A target Debye temperature among crystals that contain tellurium

We look for a crystal with a Debye temperature of 190.6 K, give or take 4.0 K, among 13 crystals that contain tellurium. Each candidate is calculated in turn with PET-OMat-S in UPET.

From earlier calculations, the volume per atom of each candidate is already known. The values are listed below.

| candidate | structure | volume per atom (Å³) |
|---|---|---|
| MnHgTe2 | R3m | 34.20 |
| Zn2CdHgTe4 | Cm | 32.96 |
| Ba2Sr2TeSe3 | P4mm | 36.36 |
| Y2Pd2SiTe | R3m | 22.88 |
| CaY2Te2Se2 | P2/m | 32.08 |
| Zn4TeSe2S | Cm | 24.15 |
| LiAl2AgTe4 | I-4 | 30.99 |
| Fe2Te3 | P-31c | 20.57 |
| LiGaTe2 | R3m | 30.79 |
| Al4Te3 | R-3m | 24.79 |
| Ge6Te3Se2S | C2/m | 24.47 |
| SnTe | rock salt | 32.84 |
| LuTlTe2 | R-3m | 34.26 |

In crystals that contain tellurium, as earlier results show, the Debye temperature mostly decreases as the volume per atom becomes larger. This served as our guide in the search.

We start with Y2Pd2SiTe, which gives 268.5 K. Too high, so we move to a larger volume per atom. The candidate LiAl2AgTe4 has 30.99 Å³ and gives 190.4 K. This crystal therefore meets the requirement, which completes the search after two runs.